Target: a band gap of 6.518 eV ± 0.010 eV for NaMgF3 (Pnma). Setting varied: strain along [100] under uniaxial stress. Method: PBE+D3, run in SIESTA 5.4.2. The accessible settings are limited to 0, +1.5, +3 and +4.5 %.

The search starts at 0 %, which gives 6.646 eV. The value from the first run, taken at an end of the range, is too high. This leaves the settings on one side only, and +1.5 % comes next, giving 6.590 eV. The last two runs give a linear estimate of about +3.4 %. At +3 %, the nearest available setting, the result is 6.519 eV. This matches the target of 6.518 eV within the tolerance, so the search ends after three runs.